YN (rock salt): biaxial strain in the plane normal to [001] required for a target volume per atom

For YN (rock salt), the biaxial strain in the plane normal to [001] giving a volume per atom of 15.00 Å³ within 0.04 Å³ is located with PBE calculations in the unnamed plane-wave code. The accessible settings are limited to -3, -2, -1.5, 0, +0.5, +1, +1.5, +2, +2.5 and +3 %.

The calculation at 0 % comes first and gives 14.76 Å³. +2.5 % is chosen next because the value is too low and stretching a crystal usually gives it more volume. It gives 15.31 Å³. A straight line through the last two runs reaches the target at about +1.09 %. The nearest available setting, +1 %, gives 14.98 Å³. The target of 15.00 Å³ is thus met within tolerance, after three runs.